**A crystal with a given bulk modulus among crystals of space group P4/nmm**

Target: a bulk modulus of 44.32 GPa, within 4.00 GPa. Candidates: 11 crystals of space group P4/nmm. Each is calculated with PET-MAD-S 1.6 in UPET 0.3.1, one at a time.

Earlier calculations give the volume per atom for each candidate. These values are listed below.

```
candidate  volume per atom (Å³)
CaCdBiF                  22.749
WO3                      13.890
ThBrN                    21.823
TiRuGe                   16.146
SrZnNF                   14.246
WS3                      28.276
NbWC                     13.071
SrCaO2                   15.629
WSe3                     32.271
LiBe2GePb                16.792
LiZrPb2                  22.654
```

Earlier data on crystals of space group P4/nmm show a trend. A larger volume per atom mostly comes with a lower bulk modulus.

LiZrPb2 is calculated first. The bulk modulus is 57.66 GPa. This is too high. A crystal with a larger volume per atom is next: CaCdBiF, with 22.749 Å³. It gives 46.93 GPa. This crystal matches the target. No further candidates are needed.